We are looking for a crystal with an elastic constant C11 of 419 GPa, give or take 10 GPa, among 14 crystals that contain indium. Each candidate is calculated in turn with PBEsol, using VASP. For each candidate, the volume per atom from previous calculations is listed below.

```
candidate	volume per atom (Å³)
InNi2AuBi (P3m1)	17.75
LiIn2Pd (Heusler)	17.26
KSrIn3P4 (P-43m)	29.44
Ga4In3As7 (R3m)	25.07
SrMg2InSn (I4mm)	27.27
Y2InN3 (I4/mmm)	13.80
Sc4InN5 (I4/mmm)	11.49
NaInS2 (R-3m)	20.73
KIn2TlC2 (P-6m2)	21.20
In3Sb2P (P3m1)	31.43
In5SbAs4 (I-4m2)	29.48
In2CdSe4 (I-4)	28.22
GaInBi2O6 (P-6m2)	14.35
GaIn2Bi2P (I-4m2)	31.35
```

As a guide: in earlier results for crystals that contain indium, a larger volume per atom usually came with a lower elastic constant C11.

The calculation for NaInS2, the first candidate, gives 109 GPa. Below target, hence a candidate with a smaller volume per atom: Sc4InN5, with 11.49 Å³, giving 416 GPa. This is the crystal we were looking for, so the search stops here.